The aim is to find the biaxial strain in the (001) plane at which Ge4TeSe3 (Pm) has a band gap of 0.45 eV, to within 0.04 eV. Each run uses r2SCAN+rVV10 in VASP 6.6.1. No setting other than -3.6, -2.4, -1.2 and 0 % is available for a run.

Run one is made at 0 % and gives 0.74 eV. A value too high at the extreme setting leaves settings on one side only. Of these, -2.4 % comes next. Its result is 0.22 eV. By a linear estimate from the two most recent runs, the target lies at about -1.3 %. At -1.2 %, the nearest available setting, the result is 0.48 eV. The search ends here, after three runs. The result is within the tolerance.